## Finding a crystal with a given electron affinity among single layers that contain selenium

We now ask which of 8 single layers that contain selenium has an electron affinity of 3.8 eV, within 0.1 eV, calculating the electron affinity for one candidate at a time with r2SCAN in VASP 6.6.1. The crystal structures used here had been relaxed beforehand with PBE+D3(BJ).

Each candidate's band gap is already available from earlier calculations, and the table below sets these values out.

```json
[
  {"candidate": "Hf3Se2S4", "band gap (eV)": 1.157},
  {"candidate": "Bi2Te2Se", "band gap (eV)": 1.202},
  {"candidate": "Sb2Se3", "band gap (eV)": 1.048},
  {"candidate": "HfSe2", "band gap (eV)": 0.849},
  {"candidate": "BiSb3Te2Se4", "band gap (eV)": 1.161},
  {"candidate": "TiSn2Se6", "band gap (eV)": 0.000},
  {"candidate": "Bi2Sb4Te6Se3", "band gap (eV)": 1.000},
  {"candidate": "MoSe2", "band gap (eV)": 1.663}
]
```

For single layers that contain selenium, earlier results suggest that the band gap and the electron affinity tend to move in opposite directions: a larger band gap mostly comes with a smaller electron affinity. This helps us choose among the candidates.

The first candidate is BiSb3Te2Se4, and the calculation gives an electron affinity of 4.6 eV. Since the result is too high, MoSe2 comes next. Its band gap of 1.663 eV is larger. The calculation gives 3.8 eV. With this result inside the tolerance, we have found the crystal we were looking for.